For ZnCd2HgS4 (P3m1), the strain along [11-20] under uniaxial stress is sought at which the band gap equals 0.700 eV to within 0.005 eV. Each run uses PBE+D3 in GPAW. Structural relaxation was done separately, with PBEsol, before these calculations. Calculations are available only at -3, -2, -1 and 0 %.

The first run, at -3 %, gives 0.628 eV.

Settings on only one side remain after the first run, at an extreme setting, returned a value that is too low. Running -1 % next gives 0.697 eV. With this result inside the tolerance, the search is complete after two runs.